### Adjustment of biaxial strain in the (10-10) plane to reach a specified density for Ti (hcp)

This search addresses the biaxial strain in the (10-10) plane at which Ti (hcp) attains a density of 4.68 g/cm³ (tolerance 0.01 g/cm³), using the unnamed plane-wave code at the r2SCAN level. Only the settings -2.4, -1.2, 0, +1.2 and +2.4 % were accessible to the calculations.

The first run, at +1.2 %, gives 4.53 g/cm³.

-1.2 % was tried next, because the value so far was too low and stretching a crystal usually lowers its density. It gave 4.66 g/cm³.

Since the target has not yet been reached, the setting is moved further in the same direction to -2.4 %, where 4.71 g/cm³ is obtained.

No setting meets the tolerance. The neighbouring settings -2.4 % and -1.2 % give results either side of the target of 4.68 g/cm³, but neither lies close enough. The nearer is -1.2 %, with 4.66 g/cm³, and a straight line between the two results reaches 4.68 g/cm³ at about -1.7 %.